### Crystals of space group R3m: picking one by its band gap

We have 10 crystals of space group R3m and want one whose band gap is 0.464 eV, give or take 0.050 eV. We calculate the band gap for one candidate after another with PBEsol in VASP 6.6.1.

The table below collects the formation energy of each candidate, as earlier calculations give it.

```
candidate   formation energy (eV/atom)
PbTiO3                          −2.412
ZnAlAsSe                        −0.551
Cu2AgPt                         −0.005
Mg5TeSeS3                       −1.218
ZnCoSi2As2                       0.026
MgZnCd2O4                       −1.508
NbSi2B                           0.030
Ga5As4P                         −0.325
ZrNbC                           −0.573
NbCu3Se3S                       −0.529
```

Among crystals of space group R3m, a higher formation energy mostly goes with a smaller band gap, judging by earlier results. That guides our choice here.

We begin with Cu2AgPt and get 0.000 eV.

Since we're below the target, we try ZnAlAsSe, with its lower formation energy of −0.551 eV/atom. It gives 1.327 eV.

If we draw a straight line through the last two points, the target sits near a formation energy of −0.196 eV/atom. The closest remaining candidate is Ga5As4P, at −0.325 eV/atom, and it gives 0.621 eV.

So here is where the search ends. The results so far and the rule we follow put the formation energy we want between −0.325 eV/atom and −0.005 eV/atom, but none of the untried candidates falls in that window. The closest we get is Ga5As4P's, at 0.621 eV.